We search for the strain along [111] under uniaxial stress that brings the transverse strain of Zr3HfC4 (Pm-3m) to −0.22 %. The tolerance is 0.05 %. All runs use PBEsol in GPAW. The settings available for runs are -2, -1, +1 and +2 %, and no others.

A run at +2 % comes first. It gives −0.43 %.
The value so far is too low. We know that a crystal that is stretched in one direction usually shrinks across it. This points to −1 % as the next setting. It gives 0.23 %.
The last two runs, joined by a straight line, hit the target near +1.0 %. The closest available setting is +1 %, which gives −0.22 %.
This is within the tolerance of the target, −0.22 %. The search ends here, after three runs.